Searching films with (0001) faces for a target work function

Among 8 films with (0001) faces, we look for one with a work function of 2.11 eV ± 0.05 eV. Candidates are calculated one by one with PBE+D3(BJ) in CP2K.

The mean nearest-neighbour distance of every candidate is known from earlier calculations and listed below.

| candidate | crystal structure | film | mean nearest-neighbour distance (Å) |
|---|---|---|---|
| Te(0001) | P3_121 | 9.9 Å | 2.8477 |
| K(0001) | – | 8 Å, K at the surface | 4.6749 |
| LaAl3(0001) | – | 9 Å, Al at the surface | 2.8588 |
| Cs(0001) | – | 8 Å, Cs at the surface | 4.6749 |
| BaSn3(0001) | P6_3/mmc | 8.1 Å | 3.2486 |
| La2Al3In3(0001) | – | 9 Å, In at the surface | 2.9639 |
| Na(0001) | – | 8 Å, Na at the surface | 3.6387 |
| Rb(0001) | – | 8 Å, Rb at the surface | 4.6749 |

In earlier results on films with (0001) faces, the work function was mostly smaller for those with a larger mean nearest-neighbour distance. This trend guides the choice.

We begin with La2Al3In3(0001). Its work function comes out as 3.71 eV.

To bring the value down, the next choice has a larger mean nearest-neighbour distance: Cs(0001), with 4.6749 Å, giving 2.13 eV.

The result meets the target, so this crystal ends the search.